We want the lattice parameter a of CsRbSn2Cl6 (P4/mmm) to be 5.43 Å, within 0.01 Å. The question is which pressure gives this. Calculations with PBEsol in VASP answer it. The runs can be done at 0, 1, 2, 3 and 4 GPa. No other settings are possible.

First, a run at 4 GPa. This gives 5.28 Å. The value so far is too low. We know that pressure usually shortens the lattice parameters. So the next setting is 2 GPa, on the side this points to. It gives 5.37 Å. A straight line through the last two runs reaches the target at about 0.7 GPa. The nearest setting available is 1 GPa. It gives 5.43 Å. The result lies within the tolerance. We are done after three runs.